The task: among 12 crystals that contain oxygen, find a crystal with a minimum direct gap of 0.89 eV, within 0.10 eV. VASP with LDA calculates one candidate after another. We know the formation energy of each candidate from earlier calculations, and the table shows these values.

```
candidate  structure  formation energy (eV/atom)
LaAlO3          P3m1                     -3.1501
CaCo2O4         Pnma                     -2.0476
BaGeCO          P3m1                     -0.7321
ScTaSn2O6     P4/mmm                     -2.5867
ScAuO2      P6_3/mmc                     -2.5244
Ta2O5           Pmmn                     -3.1819
KLaZr2O6        Pmm2                     -3.5991
VAlPb2O6        Amm2                     -2.3745
ZrHf2TiO8      P-42m                     -3.8302
K2TaNbO6        R-3m                     -3.0054
La2O3          P-3m1                     -3.8012
BaZr2PbO6       Pmm2                     -3.2582
```

To choose among the candidates, the search uses what earlier results show for crystals that contain oxygen, namely that a higher formation energy mostly comes with a smaller minimum direct gap.

1. The first candidate, Ta2O5, gives 2.65 eV.
2. A higher formation energy should bring the value down, so we try CaCo2O4 (-2.0476 eV/atom) and find 0.35 eV.
3. The last two points, on a straight line, place the target near a formation energy of -2.3139 eV/atom. We choose VAlPb2O6, whose formation energy of -2.3745 eV/atom comes closest, and obtain 1.13 eV.

The search ends here without a match. The results so far, together with the rule that guides the search, place the wanted crystal at a formation energy between -2.3745 eV/atom and -2.0476 eV/atom, but none of the untried candidates falls in that range. The closest result is that of VAlPb2O6, at 1.13 eV.